**Crystals of three elements: looking for a chosen mean nearest-neighbour distance**

Here the task is to find, among 11 crystals of three elements, a crystal whose mean nearest-neighbour distance is 2.2600 Å, with a tolerance of 0.0200 Å. Each candidate is calculated separately with LAK, running VASP 6.6.1.

What I have to start with is the mean atomic mass of each candidate, listed below.

\begin{tabular}{lrr}
\hline
candidate & structure & mean atomic mass (u) \\
\hline
AlCu2Ru & F-43m & 63.8 \\
Rh2Bi2O7 & Fd-3m & 66.9 \\
TaAlFe2 & Heusler & 79.9 \\
YNiC2 & Amm2 & 42.9 \\
LiInS2 & R-3m & 46.5 \\
HfRhSi & P-62m & 103.2 \\
VMoC2 & P-3m1 & 42.7 \\
TaRuBi & half-Heusler & 163.7 \\
CsZnH3 & cubic perovskite & 40.3 \\
HfGe2Sn & R3m & 110.6 \\
ScBiO3 & P3m1 & 60.4 \\
\hline
\end{tabular}

Earlier results for crystals of three elements show that those with a higher mean atomic mass mostly have a larger mean nearest-neighbour distance. I use this to guide my choice.

1. To begin, I calculate VMoC2 and obtain a mean nearest-neighbour distance of 2.1531 Å.
2. Too low, then. I move to ScBiO3, whose mean atomic mass is higher at 60.4 u, and get 2.2473 Å.

That meets the target 2.2600 Å within the tolerance, so the search ends with this crystal.